This search goes through 10 crystals that contain iodine to find one with a formation energy of -0.28 eV/atom, within 0.03 eV/atom. The formation energy is calculated with PBE+D3(BJ) in GPAW, one candidate at a time. Earlier calculations give the volume per atom of each candidate, listed in the table below.

| candidate | structure | volume per atom (Å³) |
|---|---|---|
| Be2PI | R3m | 19.82 |
| CdPbI4 | P3m1 | 38.37 |
| CuAgI2 | P2_1/m | 27.88 |
| TiNbI8 | C2 | 36.15 |
| HfTiI8 | P2 | 38.12 |
| Zn2PI | P3m1 | 25.19 |
| InAgI2Br2 | P2/m | 32.14 |
| Bi2I5Br | Cm | 41.37 |
| TaPtAs2I2 | Pm | 24.91 |
| HfAsI | P3m1 | 27.38 |

For crystals that contain iodine, earlier results show a common pattern: when the volume per atom is larger, the formation energy is mostly lower. Let's use that to pick candidates.

1. First on the list is InAgI2Br2, which gives a formation energy of -0.76 eV/atom.
2. This is too low, so a crystal with a smaller volume per atom is taken next: Be2PI, with 19.82 Å³. It gives -0.27 eV/atom.

Here we have found the crystal we wanted, after two runs.